### Crystals of space group R-3 that contain oxygen: search for a set minimum direct gap

Among 14 crystals of space group R-3 that contain oxygen, a crystal with a minimum direct gap of 2.60 eV, within 0.20 eV, was sought. Candidates were calculated one after another with LAK in VASP. The formation energy of each candidate was known from earlier calculations and is listed in the table below.

| candidate | formation energy (eV/atom) |
|---|---|
| TaSn2BiO6 | −1.91 |
| La2CdSiO6 | −3.06 |
| CaSnB2O6 | −2.71 |
| AgSbO3 | −1.34 |
| Cu2WSnO6 | −1.65 |
| Ag2WSnO6 | −1.62 |
| SrSnB2O6 | −2.71 |
| MgSnB2O6 | −2.60 |
| KSbO3 | −1.92 |
| La2ZnSiO6 | −3.18 |
| CaLa2SiO6 | −3.46 |
| BaSnB2O6 | −2.70 |
| SnPbB2O6 | −2.28 |
| Na2PdO6 | −0.76 |

For crystals of space group R-3 that contain oxygen, earlier results showed that the minimum direct gap was mostly smaller where the formation energy was higher. The search made use of this.

The search started with SnPbB2O6, for which the result was 4.80 eV. The result exceeded the target, and Ag2WSnO6, whose formation energy was −1.62 eV/atom, was chosen for its higher formation energy. It gave 2.54 eV. This crystal was the one sought, and no further candidates were examined.